We searched for the biaxial strain in the (0001) plane that brought the band gap of WS2 (R3m) to 1.42 eV, within 0.01 eV, using HSE06@PBE calculations in GPAW. All structures used here had first been relaxed with PBE+D3(BJ). Only the settings -3.6, -2.4, -1.2 and 0 % were accessible to the calculations.

The search began with a run at 0 % and a result of 1.35 eV. The first result, obtained at the end of the available range, was too low. Only one direction was left to search, and -1.2 % was tried next. It gave 1.38 eV. Drawing a straight line through the last two results gave about -2.8 % for the target. The run at -2.4 %, the nearest possible setting, gave 1.42 eV. With this result inside the tolerance, the search was complete after three runs.